For 13 crystals that contain oxygen, the density is calculated successively with MACE-MPA-0 in MACE 0.3.16 until one is found with a value of 4.96 g/cm³, within 0.10 g/cm³.

Each candidate's mean atomic mass has been determined previously and is shown below.

\begin{tabular}{lr}
\hline
candidate & mean atomic mass (u) \\
\hline
Al2SnO5 (Cmcm) & 32 \\
TaNbAg2O6 (R-3) & 59 \\
Ba2SrHf4SnO12 (I4/mmm) & 69 \\
TiRuO4 (P-42\_1m) & 35 \\
Al2CO (P-6m2) & 20 \\
La2CrNiO6 (Fm-3m) & 48 \\
ZrHf2GeO8 (C222) & 54 \\
SrTiO3 (R-3c) & 37 \\
Y2GaInO6 (R3) & 46 \\
Cd2As2O7 (Fd-3m) & 44 \\
ZnSiO3 (R3c) & 28 \\
Zn4TeO7 (F-43m) & 42 \\
Mg2ZnO3 (I4/mmm) & 27 \\
\hline
\end{tabular}

The choice of candidates rests on earlier findings for crystals that contain oxygen, according to which their mean atomic masses and densities mostly increase together. For Al2CO, the first candidate, the density is found to be 3.11 g/cm³. As the result is too low, SrTiO3 is chosen next, its mean atomic mass of 37 u being higher. It produces 4.98 g/cm³. This crystal is therefore the one sought, and the search concludes.